The aim is to find the biaxial strain in the (001) plane that brings the in-plane stress of AgAu2 (Cmcm) to -1.2 GPa, within a tolerance of 0.1 GPa. The calculations are carried out with PBE in VASP 6.6.1. It should be recorded that runs were possible at -1, -0.5, +0.5 and +1 % and at no other settings.

The series began at +1 %, with a result of 0.8 GPa.

Given that more stretching needs more tensile stress, a value that is too high indicates on which side the next setting should lie. Accordingly, -0.5 % was chosen and gave -0.6 GPa.

The last two results, joined by a straight line, indicate roughly -1.14 %. At -1 %, the closest setting, the result was -1.2 GPa.

This result falls within the accepted tolerance around the target of -1.2 GPa. No further setting was tested.